### Using the pressure to bring the density of BaO2 (Pnma) to a chosen value

The question was at which pressure the density of BaO2 (Pnma) would reach 5.987 g/cm³, within 0.020 g/cm³, and we answered it with PET-MAD-S 1.6 calculations in UPET 0.3.1. Only the settings 0, 1.5, 3 and 4.5 GPa are admissible for the calculations.

At 0 GPa, the starting point, the calculation gave 5.647 g/cm³. At this point the value was too low. We knew that pressure raises the density, so we moved to 1.5 GPa, which gave 5.777 g/cm³. A straight line through the last two runs reached the target at about 3.9 GPa. The nearest setting available was 4.5 GPa, and it gave 5.997 g/cm³. This result was close enough to the target of 5.987 g/cm³, and the search ended after three runs.